## Determination of the thickness of a film with (110) faces that sets the minimum direct gap of BaS (rock salt)

To find the thickness of a film with (110) faces giving BaS (rock salt) a minimum direct gap of 2.11 eV (tolerance 0.04 eV), a series of WC calculations was run in GPAW. The crystal structures had been relaxed with LDA before these calculations. Only the settings 4.4, 8.9, 13.3 and 17.8 Å can be run.

A first calculation at 17.8 Å yields 1.68 eV. Because the first run was made at an end setting and gave a value below the target, the search can continue on one side only. The next run uses 13.3 Å and gives 1.85 eV.

The result moved toward the target without reaching it, so the setting is taken further to 8.9 Å, giving 2.11 eV. The result is within the tolerance, so no further runs are needed. Total: three runs.